### Adjusting the biaxial strain in the (0001) plane to set the density of EuGe2 (P6/mmm)

The aim here is to find the biaxial strain in the (0001) plane at which EuGe2 (P6/mmm) has a density of 7.73 g/cm³, to within 0.02 g/cm³, using LDA in VASP 6.6.1. Runs are only possible at the following settings: 0, +1, +2 and +3 %.

The first run, at +2 %, gives 7.51 g/cm³. It is well established that stretching a crystal usually lowers its density. With the current value too low, the sensible next choice is +1 %, and it yields 7.62 g/cm³. A straight line through the last two runs reaches the target at about 0.0 %. The nearest available setting is 0 %, which gives 7.73 g/cm³. Since this lies within the tolerance, no further runs are needed.

For reference, every run described above is collected in the following table, in the order it was carried out.

\begin{tabular}{lr}
\hline
strain (\%) & density (g/cm³) \\
\hline
2 & 7.51 \\
1 & 7.62 \\
0 & 7.73 \\
\hline
\end{tabular}